Which biaxial strain in the (001) plane gives ZrHfO4 (Pc) a mean nearest-neighbour distance of 2.0819 Å, within 0.0010 Å? We address this with vdW-DF calculations in SIESTA 5.4.2. Calculations are available only at -2.4, -1.6, -0.8 and 0 %.

Our first run uses -0.8 % and returns 2.0752 Å.

The current result is too low. It is known that stretching a crystal usually moves its atoms apart. This points to 0 %, which yields 2.0822 Å.

This is within the tolerance, so no further run is needed.